Which of the crystals that contain mercury has the wanted Debye temperature

Among 12 crystals that contain mercury, a crystal with a Debye temperature of 136.75 K, within 3.00 K, is sought. Each Debye temperature comes from a PET-MAD-S 1.6+D3(BJ) calculation in UPET 0.3.1, done one candidate after another.

The mean atomic mass of each candidate is already known and is listed below.

| candidate | mean atomic mass (u) |
|---|---|
| Cd4HgTe3Se2 (R3m) | 119.1 |
| HgS (zinc blende) | 116.3 |
| Zn2Cd3HgSe6 (P3m1) | 95.2 |
| Cd3HgSe2S2 (Pmm2) | 95.0 |
| MgCdHgTe3 (C222) | 120.0 |
| Ga2HgS4 (Ama2) | 66.9 |
| Cd3Hg2SeS4 (I-4m2) | 94.6 |
| CdHgSeS (P3m1) | 106.0 |
| MgHgS2 (P-4m2) | 72.3 |
| Zn3HgTe2Se2 (Pmm2) | 101.2 |
| MgHgTeSe (R3m) | 107.9 |
| CdCu4HgSn2Te8 (Amm2) | 114.1 |

For crystals that contain mercury, earlier results indicate that the Debye temperature is mostly lower where the mean atomic mass is higher, which informs the choice of candidate.

1. Starting with Cd3HgSe2S2, the Debye temperature comes out as 171.28 K.
2. Too high. Next comes HgS, whose mean atomic mass is higher at 116.3 u, and it gives 135.03 K.

This is within the tolerance of the target, so this crystal is the one sought.